**Search for a target minimum direct gap among crystals that contain gallium**

This section searches 10 crystals that contain gallium for a crystal with a minimum direct gap of 2.23 eV, allowing a deviation of 0.07 eV. Calculations with PBEsol+D3 in SIESTA are carried out for one candidate after another. Earlier calculations give the mean nearest-neighbour distance of each candidate, as listed in the following table.

<table>
<tr><th>candidate</th><th>mean nearest-neighbour distance (Å)</th></tr>
<tr><td>MgGa2GeN4 (Pmm2)</td><td>1.89</td></tr>
<tr><td>GaAl3N4 (P-43m)</td><td>1.90</td></tr>
<tr><td>Ga3AlAs4 (I-42m)</td><td>2.46</td></tr>
<tr><td>GaInAsP (Cm)</td><td>2.44</td></tr>
<tr><td>GaAlN2 (P4/mmm)</td><td>2.07</td></tr>
<tr><td>Ga3AsP2 (Imm2)</td><td>2.37</td></tr>
<tr><td>Ga2In2Se3S (P3m1)</td><td>2.54</td></tr>
<tr><td>AlGaCu2Te4 (I-4)</td><td>2.57</td></tr>
<tr><td>Ga3SbP2 (I-4m2)</td><td>2.43</td></tr>
<tr><td>AlGa3As2P2 (Amm2)</td><td>2.39</td></tr>
</table>

Earlier results for crystals that contain gallium show that those with a larger mean nearest-neighbour distance mostly have a smaller minimum direct gap. This guides the choice of candidates. For the first candidate, Ga2In2Se3S, the calculated minimum direct gap is 0.38 eV. The result lies below the target, so the search turns to GaAl3N4, whose mean nearest-neighbour distance of 1.90 Å is smaller. Its calculated value is 3.32 eV. Drawing a straight line through the two most recent results points to a mean nearest-neighbour distance near 2.14 Å. Among the crystals left, GaAlN2, at 2.07 Å, is nearest, and its result is 2.19 eV. This is close enough to the target of 2.23 eV, and the search among the crystals ends here.